Which of 14 lithium-doped crystals that contain sulfur has a maximum gap near the Fermi level of 0.33 eV, to within 0.07 eV? We calculate the maximum gap near the Fermi level with PBEsol in the unnamed code, one candidate at a time.

From earlier calculations, the candidates have these values of distance to the site's neighbours:

```
candidate,crystal structure,defect,mean distance to neighbours (Å)
MgZn4Se4S,R3m,"Li-doped, cell of 30 atoms",2.48
Pb7Te2S5,C2/m,"Li-doped, cell of 28 atoms",2.93
Mg2Zn3S5,R3m,"Li-doped, cell of 40 atoms",2.35
Zn2CdHgSe2S2,Pm,"Li-doped, cell of 32 atoms",2.42
Cd5HgSe5S,R3,"Li-doped, cell of 24 atoms",2.51
MgCdSeS,P3m1,"Li-doped, cell of 36 atoms",2.48
Pb6Te2Se3S,P3m1,"Li-doped, cell of 36 atoms",2.96
Mg3Zn3SeS5,P3m1,"Li-doped, cell of 36 atoms",2.45
SnS2,Fd-3m,"Li-doped, cell of 24 atoms",2.62
Zn6Te3SeS2,P31m,"Li-doped, cell of 36 atoms",2.55
Zn2SeS,P3m1,"Li-doped, cell of 36 atoms",2.41
Pb3Se2S,Immm,"Li-doped, cell of 30 atoms",2.94
MgZn5Te3S3,Pm,"Li-doped, cell of 24 atoms",2.53
PtS,P4_2/mmc,"Li-doped, cell of 32 atoms",2.36
```

Among lithium-doped crystals that contain sulfur, a larger distance to the site's neighbours has mostly gone together with a smaller maximum gap near the Fermi level in earlier results, and we use this to choose.

1. The first candidate is Li-doped SnS2, with a maximum gap near the Fermi level of 0.75 eV.
2. The result lies above the target. We therefore move to Li-doped Pb7Te2S5, with a larger distance to the site's neighbours of 2.93 Å, and obtain 0.27 eV.

So this crystal is the answer, matching 0.33 eV closely enough.